This experiment searches 8 crystals that contain sodium for a minimum direct gap of 4.4 eV, allowing 0.1 eV either way. Each candidate is calculated separately with PBEsol0, using VASP. Before these calculations, the crystal structures had been relaxed with PBE.

The mean atomic mass of each candidate is already known and is listed below.

```
candidate,structure,mean atomic mass (u)
NaAgCl2,P3m1,50.4
NaCuCl2,P3m1,39.4
K2NaNb3S9,P3m1,44.6
NaAuCl2,P3m1,72.7
K2NaNb3O9,P3m1,34.9
NaLaTi2O6,P4/mmm,35.4
BaNaAgSnSe4,C2,87.8
K2NaNb3Se9,P3m1,72.7
```

Among crystals that contain sodium, a higher mean atomic mass has mostly gone together with a smaller minimum direct gap in earlier results. The search uses this as a guide. The first candidate is K2NaNb3Se9, with a minimum direct gap of 1.5 eV. The value is too low, so the search turns to a lower mean atomic mass: K2NaNb3O9, at 34.9 u, gives 4.7 eV. Assuming a linear relation through the last two results, the target corresponds to a mean atomic mass of about 38.4 u. The remaining candidate closest to this is NaCuCl2, with a mean atomic mass of 39.4 u, and it yields 3.4 eV. A straight line through the last two results puts the target at a mean atomic mass of about 35.9 u. Of the remaining candidates, NaLaTi2O6 comes nearest (35.4 u), and it gives 4.3 eV. The search stops at NaLaTi2O6, whose value of 4.3 eV is close enough to 4.4 eV. It took four runs.